The task is to find the share of Na replaced by Li at which Na5ReO6 (C2/m) has a lattice parameter c of 4.9889 Å. A result within 0.0300 Å counts. We use PBEsol in VASP 6.6.1. We can only run the calculation at a fixed set of settings. These are 0, 40, 80 and 100 %.

Our starting point is 80 %. There the value is 5.2069 Å. The result lies above the target. One run gives no direction, so we test 40 %. That gives 5.5322 Å. The last step went the wrong way. So we go to the other side, to 100 %. It gives 4.9996 Å. This is within the tolerance, and the search ends. In total we made three runs.